We are looking among 8 crystals that contain barium for one with an elastic constant C13 of 102 GPa, give or take 2 GPa. Candidates are calculated one by one with MACE-MPA-0 in MACE 0.3.16.

For each candidate, the formation energy from earlier calculations is listed below.

```
candidate            formation energy (eV/atom)
Ba2TaGaO6 (P4/mmm)                        −2.82
Ba3Hf2SnO9 (P-3m1)                        −3.14
Ba2SrHf3O9 (P-3m1)                        −3.52
BaAl2P2 (P6_3/mmc)                        −0.66
BaSr3Sb2O (I4mm)                          −1.63
Ba3Zr2HfO9 (P4/mmm)                       −3.43
Ba2TiNbO6 (P4/mmm)                        −3.08
BaZr2PbO6 (P4/mmm)                        −2.96
```

Within crystals that contain barium, the elastic constant C13 is mostly lower when the formation energy is higher, based on earlier results. We lean on that here. First up is Ba3Hf2SnO9, with an elastic constant C13 of 90 GPa. We fell short, so the next pick has a lower formation energy. That is Ba2SrHf3O9, with −3.52 eV/atom, giving 102 GPa. So this is the one, and the search ends here.